At which pressure does the density of Zr3Hf3Al6C10 (P3m1) reach 6.845 g/cm³, within 0.020 g/cm³? We answer this with PBE calculations in GPAW 26.7.0. The calculations cover only the settings 0, 2.5, 5 and 10 GPa.

We begin at 0 GPa and obtain 6.773 g/cm³. So far the value is too low. Given that pressure raises the density, the search turns to 5 GPa, where the calculation yields 6.937 g/cm³. A straight line through the two latest runs meets the target near 2.2 GPa. The closest setting on offer is 2.5 GPa. It returns 6.857 g/cm³. That meets the target: at 2.5 GPa the value is 6.857 g/cm³, after three runs.